## Finding a prescribed effective electron mass within crystals that contain gallium

We look among 8 crystals that contain gallium for one with an effective electron mass of 0.10 mₑ, within 0.01 mₑ. The candidates are calculated one after the other with PBE, using the unnamed code. The following table shows the minimum direct gap of the candidates, as found in earlier calculations.

```
candidate   structure  minimum direct gap (eV)
YAl3Ga2N6          Cm                      2.5
AlGa4As5        I-4m2                      0.5
Lu4NbGaO10         Cc                      3.5
YGaIn2N4           Cm                      0.6
AlGa2InSe6         Cm                      0.5
YGaO3             R32                      3.2
Al3GaIn2P6       P3m1                      1.1
YGa5N6           P3m1                      1.5
```

Among crystals that contain gallium, a larger minimum direct gap has mostly gone together with a larger effective electron mass in earlier results, and this is used to choose among the candidates.

For the first candidate, Lu4NbGaO10, the effective electron mass comes out at 0.55 mₑ. That is too high, so the next candidate is a crystal with a smaller minimum direct gap: AlGa4As5, whose minimum direct gap is 0.5 eV. It gives 0.03 mₑ. The last two results, taken on a straight line, point to a minimum direct gap of about 0.9 eV. We therefore take Al3GaIn2P6, whose minimum direct gap of 1.1 eV is nearest, and obtain 0.15 mₑ. Assuming a straight line through the last two results gives an estimated minimum direct gap of 0.9 eV. Of the candidates still open, YGaIn2N4, with 0.6 eV, is closest. It gives 0.10 mₑ. This crystal meets the requirement, and the search is complete.